Which of 10 films that contain tellurium has an electron affinity of 3.486 eV, to within 0.030 eV? To answer this, the electron affinity is calculated for individual candidates in turn, using HSE06@PBE in GPAW. All crystal structures had been relaxed with r2SCAN before the present calculations were made. Values of the band gap from earlier calculations are available for all candidates and are tabulated below.

| candidate | crystal structure | film | band gap (eV) |
|---|---|---|---|
| MgPbTeSe(11-20) | R3m | 4.3 Å | 2.568 |
| Pb4TeSe2S(001) | C2/m | 21.3 Å | 1.035 |
| Zn4TeSe2S(100) | I-42m | 11.4 Å | 1.392 |
| MgHg2Te3(100) | I-4m2 | 6.9 Å | 1.692 |
| PbTe(001) | rock salt | 16.1 Å | 1.223 |
| MgZnTe2(11-20) | P3m1 | 8.8 Å | 3.020 |
| Zn2BeTeS2(010) | Imm2 | 7.8 Å | 2.433 |
| Sn3TeSe2(11-20) | P-3m1 | 8.7 Å | 1.145 |
| Mg2Zn4Te3S3(010) | Cm | 12.4 Å | 2.579 |
| ZnCdTe2(010) | Cm | 11.1 Å | 2.167 |

Earlier results for films that contain tellurium show that those with a larger band gap mostly have a smaller electron affinity. This guides the choice of the next candidate. The search begins with Pb4TeSe2S(001). Its electron affinity is calculated as 4.306 eV. Since the result exceeds the target, the next candidate should have a larger band gap. This is Zn2BeTeS2(010) (2.433 eV), which gives 2.938 eV. A straight line through the last two results puts the target at a band gap of about 1.873 eV. Of the remaining candidates, MgHg2Te3(100) comes nearest (1.692 eV), and it gives 3.791 eV. The linear estimate based on the last two results corresponds to a band gap of approximately 1.957 eV. The next candidate is therefore ZnCdTe2(010), with 2.167 eV, which gives 3.498 eV. This crystal meets the target of 3.486 eV within the tolerance and is the one sought.